For GaInSe2 (P-3m1), we search for the number of layers that brings the band gap to 0.879 eV, accepting any result within 0.040 eV. All runs use PBE+D3(BJ) in the unnamed plane-wave code. Runs are available at 1, 2, 3 and 4 layers and at no other settings.

At 1 layer, the starting point, the calculation yields 1.603 eV.
With the first run at a limit of the range and its value too high, the remaining choices all lie on one side. The run at 2 layers yields 1.085 eV.
The change was in the right direction but too small. Going further, to 4 layers, gives 0.736 eV.
The target is bracketed by the runs at 2 layers and 4 layers. A run at 3 layers, in between, gives 0.856 eV.
The result is close enough to the target of 0.879 eV, and no further runs are needed.